The task: find the strain along [0001] under uniaxial stress at which Na6BiSb (P-6m2) has a band gap of 1.128 eV, to within 0.007 eV. We compute with PBE0 in VASP. All structures were relaxed with PBEsol before these calculations. The set of possible settings consists of -1, 0, +1 and +2 % and nothing in between.

The search begins at 0 %, which gives 1.213 eV.
The value is too high. A single run cannot show the direction, so a second run at +1 % follows and gives 1.170 eV.
A straight line through the last two runs reaches the target at about +2.0 %. The nearest available setting, +2 %, gives 1.126 eV.
That is close enough to the target 1.128 eV, and the search ends. It takes three runs in total.

All runs from the steps above appear below, in the order of calculation.

| strain (%) | band gap (eV) |
|---|---|
| 0 | 1.213 |
| 1 | 1.170 |
| 2 | 1.126 |